At which pressure would the change in volume per atom of CO2 (Pnma) come to -19.56 %, within 0.60 %? This was determined by rev-vdW-DF2 calculations in CP2K 2026.2. The workflow allowed runs at 1, 2, 3 and 4 GPa and at no other settings.

Starting at 1 GPa, the calculated value was -8.25 %.

A value that was too high came from the first run, which had used the setting at the end of the range. The search therefore continued with 2 GPa on the only side left, and this run gave -14.14 %.

From the last two runs, a linear estimate placed the target near 2.9 GPa. The nearest available setting, 3 GPa, gave -17.96 %.

The previous step moved in the right direction without reaching the target, so the search continued at 4 GPa, which gave -20.78 %.

No available setting met the tolerance. Settings 3 GPa and 4 GPa were neighbours whose results bracketed the target of -19.56 %, yet both fell outside the tolerance. The closest result, -20.78 %, came from 4 GPa. Linear interpolation between them placed the target at about 3.6 GPa.